Goal: among 16 crystals that contain oxygen, one with a band gap of 1.2 eV, within 0.2 eV. The band gap is calculated per candidate with PBE in Quantum ESPRESSO. The table below lists the formation energy of each candidate from earlier calculations.

```
candidate,structure,formation energy (eV/atom)
Hf2TiPb3O9,P4/mmm,-2.40
Zr2CO,R-3m,-1.83
LaScO3,P6_3/mmc,-3.46
Y2Ti2O7,Fd-3m,-3.34
SiO2,P3_221,-2.79
LaScTa2O8,P2,-3.17
Ba2CoReO6,Fm-3m,-2.04
CrMoO6,P4mm,-1.69
ZrHfSi2O8,I-4m2,-3.13
NbCu2BiO6,R-3,-1.32
Ba2HfNbO6,P4/mmm,-3.08
LaAsO4,I4_1/amd,-2.32
Y2TaNbO8,P2,-3.20
HfGeN2O,Cc,-1.26
Ba4PdO6,R-3c,-2.06
Mg2ScTaO6,Pmm2,-2.69
```

Within crystals that contain oxygen, earlier results show that the band gap is mostly smaller when the formation energy is higher. Candidates are chosen with this in mind.

The search begins with CrMoO6, which gives 0.0 eV. The result falls short of the target. We pick a crystal with a lower formation energy, Ba2CoReO6 at -2.04 eV/atom, and obtain 0.0 eV. This is too low, so the next candidate has a lower formation energy: Hf2TiPb3O9, with -2.40 eV/atom. It gives 1.8 eV. The last two results, joined by a straight line, point to a formation energy near -2.28 eV/atom. Running LaAsO4, whose formation energy of -2.32 eV/atom is the nearest among those left, gives 3.8 eV. The result for LaAsO4 moved away from the target, against the rule of thumb. The formation energy is therefore not all that counts, and the search goes on. Since the value is above the target, the next choice is Ba4PdO6, whose formation energy is higher at -2.06 eV/atom. The result is 1.2 eV. This crystal meets the target of 1.2 eV, and the search stops here.